# Matching a wanted band gap among crystals of space group Cm

To find a band gap of 0.583 eV, within 0.100 eV, among 14 crystals of space group Cm, we calculate the band gap of single candidates in turn, with PBE in Quantum ESPRESSO. Earlier calculations have already provided the mean nearest-neighbour distance for all candidates. They are collected in the following table.

```json
[
  {"candidate": "Pd2GeBi", "mean nearest-neighbour distance (Å)": 2.716},
  {"candidate": "ZrSiN2O", "mean nearest-neighbour distance (Å)": 1.786},
  {"candidate": "SrCaSnPbO6", "mean nearest-neighbour distance (Å)": 2.166},
  {"candidate": "GeSn3O8", "mean nearest-neighbour distance (Å)": 1.952},
  {"candidate": "TiTa2CN2", "mean nearest-neighbour distance (Å)": 2.088},
  {"candidate": "HfSiGeN4", "mean nearest-neighbour distance (Å)": 1.849},
  {"candidate": "Mo3Si5Ge", "mean nearest-neighbour distance (Å)": 2.608},
  {"candidate": "CuAgN2O4", "mean nearest-neighbour distance (Å)": 1.446},
  {"candidate": "Hf3GeO8", "mean nearest-neighbour distance (Å)": 1.948},
  {"candidate": "Cd4Se3S", "mean nearest-neighbour distance (Å)": 2.631},
  {"candidate": "AlB2N3", "mean nearest-neighbour distance (Å)": 1.543},
  {"candidate": "Nb5VN3", "mean nearest-neighbour distance (Å)": 2.105},
  {"candidate": "Al6SbN5", "mean nearest-neighbour distance (Å)": 1.969},
  {"candidate": "Zn2CdSe2S", "mean nearest-neighbour distance (Å)": 2.441}
]
```

Among crystals of space group Cm, a larger mean nearest-neighbour distance has mostly gone together with a smaller band gap in earlier results, and this guides our choice.

First we calculate Nb5VN3 and find 0.000 eV. Since we are below the target, we choose a crystal with a smaller mean nearest-neighbour distance. Hf3GeO8, at 1.948 Å, gives 3.010 eV. By a straight-line estimate, we want a mean nearest-neighbour distance of about 2.075 Å. The remaining candidate closest to this is TiTa2CN2, at 2.088 Å, and it gives 0.000 eV. A straight line through the last two results puts the target at a mean nearest-neighbour distance of about 2.061 Å. Among the crystals left, Al6SbN5 comes nearest, with 1.969 Å, and it gives 0.000 eV. We fall short of the target, so the next candidate is GeSn3O8, with a smaller mean nearest-neighbour distance of 1.952 Å. Its result is 0.503 eV. This value is within the tolerance, so this crystal is the one we wanted.